At which biaxial strain in the (010) plane does the volume per atom of Ta2Nb2AsP3 (Cm) come to 17.0 Å³, within 0.1 Å³? Calculations with optB88-vdW in CP2K answer this. Results are available for -2.4, -1.2, 0, +1.2 and +2.4 %, and nowhere in between.

Starting at 0 % gives a value of 16.6 Å³.

It is known that stretching a crystal usually gives it more volume. With the current value too low, the next setting is +1.2 %, and it gives 16.8 Å³.

Following a straight line through the last two points, the target should be reached near +2.4 %. At +2.4 %, the closest available setting, the result is 17.1 Å³.

With the target of 17.0 Å³ met within the tolerance, the search ends.